The band gap of ZnS (P6_3mc) was to be brought to 2.962 eV, within 0.010 eV, by choice of the pressure. The runs used r2SCAN in the unnamed plane-wave code. No runs were possible between or beyond the listed settings, which were 0, 1.5, 3 and 4.5 GPa.

The first run, at 0 GPa, gave 2.728 eV.

With the first run already at the end of the available settings and its result too low, only one side was left to search. The run at 3 GPa followed and gave 2.893 eV.

From the last two runs, a linear estimate pointed to about 4.3 GPa. At 4.5 GPa, the nearest setting available, the result was 2.967 eV.

This was close enough to 2.962 eV, and the search was closed after three runs.